Tuning the mean nearest-neighbour distance of GaIn4Sb3P2 (R3m) by strain along [0001] under uniaxial stress

This section describes a search for the strain along [0001] under uniaxial stress that brings the mean nearest-neighbour distance of GaIn4Sb3P2 (R3m) to 2.641 Å, with a tolerance of 0.001 Å. All runs use PBE+D3(BJ) in SIESTA. Calculations can be performed only at 0, +0.8, +1.6 and +2.4 %.

At +1.6 %, a value of 2.645 Å is obtained in the first run.

Because stretching a crystal usually moves its atoms apart and the current value is too high, 0 % is chosen for the next run. It yields 2.636 Å.

A straight line through the last two runs reaches the target at about +0.89 %. The nearest available setting, +0.8 %, is used next and gives 2.641 Å.

The search therefore ends, the target of 2.641 Å having been reached within the tolerance after three runs.